The aim of this part of the work was to locate the pressure for which the band gap of Al4Sb2AsP (Pm) equals 0.747 eV within a tolerance of 0.010 eV. The calculations were carried out with RPBE+D3(BJ) in PySCF. Structural relaxation had been carried out separately with PBE before the properties were computed. Since runs are possible only at 0, 1.5, 3 and 4.5 GPa, the answer is restricted to these values.

We began at 0 GPa, where the calculation yields 0.812 eV. With the first run at the edge of the range giving too high a value, the search could continue in one direction only, and the run at 3 GPa then gave 0.684 eV. A straight line through the last two results reaches the target at about 1.5 GPa. The nearest available setting is 1.5 GPa, which gives 0.750 eV. This value lies within the tolerance, so the search was complete after three runs.